The aim was to find the strain along [001] under uniaxial stress at which the density of TiAlRu2 (P4/mmm) reached 8.02 g/cm³, within 0.01 g/cm³. Calculations with PBE in SIESTA were used. Runs were possible only at 0, +1, +2 and +3 %.

At 0 %, the first run gave 8.10 g/cm³.

The value so far was too high. Since stretching a crystal usually lowers its density, the next run used +1 %, which gave 8.06 g/cm³.

A linear estimate from the last two runs put the target near +2.0 %. The run at +2 %, the closest setting available, gave 8.02 g/cm³.

This was within the tolerance, and the search for 8.02 g/cm³ ended after three runs.

Below is the full sequence of runs, given in the order they were performed.

| strain (%) | density (g/cm³) |
|---|---|
| 0 | 8.10 |
| 1 | 8.06 |
| 2 | 8.02 |